The aim is to locate the pressure for which the lattice parameter c of SrCu2O3 (Cmmm) comes to 3.435 Å within 0.006 Å, using PBEsol in Quantum ESPRESSO 7.5. The choice is restricted to 0, 1.5, 3 and 4.5 GPa, since those are the only settings at which runs can be made.

The first run, at 0 GPa, gives 3.473 Å. The value so far is too high, and since pressure usually shortens the lattice parameters, the next setting to try is 1.5 GPa, which gives 3.432 Å.

That meets the target within the tolerance, so we can stop here. If the value is to be 3.435 Å exactly, interpolation between the runs gives about 1.39 GPa.